The target is a volume per atom of 12.4 Å³ ± 0.1 Å³ for CdF2 (fluorite). The pressure is varied and each setting is evaluated with PBE+D3 in SIESTA. Calculations are available only at the following settings: 0, 4, 8 and 12 GPa.

The first run, at 0 GPa, gives 13.6 Å³.

It is known that pressure lowers the volume per atom. As the value so far is too high, the search moves to 4 GPa, which gives 13.1 Å³.

A linear fit to the two most recent results places the target near 9.6 GPa. At 8 GPa, the nearest setting available, the result is 12.7 Å³.

Taking the last two results as linear gives about 11.0 GPa for the target. The nearest available setting is 12 GPa, with 12.4 Å³.

The target of 12.4 Å³ is thus reached within tolerance after four runs.